This section identifies which of 11 point defects in crystals that contain gallium has a substitution energy of 2.6 eV, within 0.1 eV. The substitution energy is calculated for one candidate at a time with PBE in Quantum ESPRESSO 7.5. The table below lists the distance to the site's neighbours of each candidate, taken from earlier calculations.

```
candidate   crystal structure                      defect  mean distance to neighbours (Å)
Zn2Al3GaO8               R-3m  Cu-doped, cell of 28 atoms                            1.989
Ga5InN6                    R3   S-doped, cell of 24 atoms                            2.392
GaIn3Br3                Pm-3m  Sn-doped, cell of 28 atoms                            3.092
GaB2P3                  I-4m2  Si-doped, cell of 30 atoms                            2.042
GaIn2P3                  P3m1  Mg-doped, cell of 24 atoms                            2.512
Al4GaP5                   R3m  In-doped, cell of 30 atoms                            2.536
GaAgSe2                 I-42d  Zn-doped, cell of 32 atoms                            2.552
Ga4PN3                  P-43m  Sb-doped, cell of 32 atoms                            2.528
ScGaIn2O6                  R3  Sn-doped, cell of 40 atoms                            2.124
AlGa2InO6                  R3  Pb-doped, cell of 40 atoms                            2.331
GaInN2                    R3m   C-doped, cell of 28 atoms                            2.096
```

Earlier results for point defects in crystals that contain gallium show that those with a larger distance to the site's neighbours mostly have a lower substitution energy. This trend guides the choice of candidates. Calculated first, Mg-doped GaIn2P3 has a substitution energy of 0.1 eV. Since the result is too low, Si-doped GaB2P3 is chosen next for its smaller distance to the site's neighbours (2.042 Å). Its calculation yields 1.0 eV. A result below the target calls for a crystal with a smaller distance to the site's neighbours. The next candidate, Cu-doped Zn2Al3GaO8 (1.989 Å), gives 2.6 eV. This crystal thus meets the target of 2.6 eV within the tolerance and ends the search after three runs.